Which of these 11 crystals of space group R3m that contain sulfur reaches a band gap of 1.42 eV (within 0.07 eV)? We check one candidate after another with PBE calculations in SIESTA 5.4.2. Here is the formation energy of each candidate, taken from earlier calculations.

```
candidate	formation energy (eV/atom)
Sc4CdAs4S	-0.88
Cd5TeSeS3	-0.59
Mg4Te2SeS	-1.09
ZnCd4Te3S2	-0.47
Cd5SeS4	-0.65
InCuSeS	-0.40
SrCaTeS	-2.00
Mg5SeS4	-1.40
NaVS2	-1.10
CdCuS2	-0.32
MgCd4S5	-0.89
```

For crystals of space group R3m that contain sulfur, earlier results suggest that the formation energy and the band gap tend to move in opposite directions: a higher formation energy mostly means a smaller band gap. That guides which candidate to try.

1. Our first calculation is for Cd5SeS4. The result is 0.77 eV.
2. That is too low, so we pick a crystal with a lower formation energy next: Mg4Te2SeS, whose formation energy is -1.09 eV/atom. It gives 1.65 eV.
3. A straight line through the last two results puts the target at a formation energy of about -0.98 eV/atom. Of the candidates left, MgCd4S5 comes nearest (-0.89 eV/atom), and it gives 1.45 eV.

This is close enough to the target of 1.42 eV, so the search ends with this crystal after three runs.